**Determination of the pressure that sets the volume per atom of CaSnB2O6 (R-3)**

The task is to find the pressure at which the volume per atom of CaSnB2O6 (R-3) reaches 10.13 Å³, within 0.04 Å³. This is determined by calculations with PBEsol in ABINIT 10.8.3. Permitted settings for the runs: 0, 3, 6 and 12 GPa.

At 0 GPa, the calculated value is 11.00 Å³.

Pressure lowers the volume per atom, and the value so far is too high. The next run accordingly uses 6 GPa and yields 10.51 Å³.

A straight line through the last two points meets the target at about 10.7 GPa, so the next run is at 12 GPa, the nearest available setting. It gives 10.11 Å³.

The deviation from the target is within the tolerance, which ends the search.